The question was which of 8 crystals of space group Cm that contain arsenic would give a Young's modulus of 73.97 GPa, with a tolerance of 0.90 GPa. Candidates were calculated one after the other with PET-OMAD-S in UPET. The mean nearest-neighbour distance of each candidate was already known from earlier calculations and is listed below.

| candidate | mean nearest-neighbour distance (Å) |
|---|---|
| B3SbAsP | 2.02 |
| Al4Ga2Sb3As3 | 2.51 |
| Al3Ga3SbAs3P2 | 2.42 |
| Al6Sb3AsP2 | 2.46 |
| Ga4In2As3P3 | 2.43 |
| AlGaIn2As3P | 2.45 |
| Al5Ga3As4P4 | 2.37 |
| AlGa2InSb2As2 | 2.53 |

Previous results for crystals of space group Cm that contain arsenic pointed to a lower Young's modulus in those with a larger mean nearest-neighbour distance, and this served as the guide for the search.

The first candidate was AlGa2InSb2As2, whose Young's modulus came out at 71.57 GPa.

That was too low, so a crystal with a smaller mean nearest-neighbour distance came next: Al6Sb3AsP2, whose mean nearest-neighbour distance was 2.46 Å. It gave 83.08 GPa.

A linear estimate based on the last two results gave a mean nearest-neighbour distance of about 2.52 Å. Al4Ga2Sb3As3, with 2.51 Å, came nearest of the candidates left and gave 78.54 GPa.

After three runs, the search was stopped. The results and the search rule placed the mean nearest-neighbour distance of the wanted crystal between 2.51 Å and 2.53 Å, and no remaining candidate had a value there. Of the crystals computed, AlGa2InSb2As2 came closest, with 71.57 GPa against the target of 73.97 GPa.